This example searches 12 crystals of four elements for a longitudinal speed of sound of 7.01 km/s, within 0.10 km/s. Using UPET with PET-OMAD-S, we calculate the candidates one by one.

We start from the mean atomic mass, which is known for all candidates. It is listed here:

| candidate | mean atomic mass (u) |
|---|---|
| ZnBeCdTe3 (Cc) | 94.93 |
| HfTi2VSi8 (Pm) | 45.82 |
| Al4SbAsP2 (P-42m) | 45.82 |
| InB2SbP2 (P3m1) | 53.36 |
| SnPbSeS (R3m) | 109.24 |
| AlGaAg2Se4 (I-4) | 78.54 |
| Cu3Au4PdSn4 (C2/m) | 129.98 |
| BaSrFe4P4 (Cmmm) | 57.22 |
| Zr2HfCN2 (P3m1) | 66.83 |
| Sc3GaIn2N6 (C2/m) | 43.19 |
| CaTiPN (R3m) | 33.23 |
| Zr2TaNbN4 (P2_1/m) | 64.04 |

Since earlier results for crystals of four elements show that a higher mean atomic mass mostly goes with a lower longitudinal speed of sound, we can use the mean atomic mass to guide the choice.

The search starts with BaSrFe4P4, which gives 5.42 km/s. As the value falls short of the target, a crystal with a lower mean atomic mass is chosen next. This is CaTiPN, at 33.23 u, and the result is 7.34 km/s. Joining the last two results with a straight line points to a mean atomic mass near 37.35 u. The closest remaining candidate is Sc3GaIn2N6, at 43.19 u, which yields 7.25 km/s. This is above the target. A higher mean atomic mass should help. HfTi2VSi8 has a mean atomic mass of 45.82 u, and its result is 6.96 km/s. This crystal therefore meets the target, and the search stops after four runs.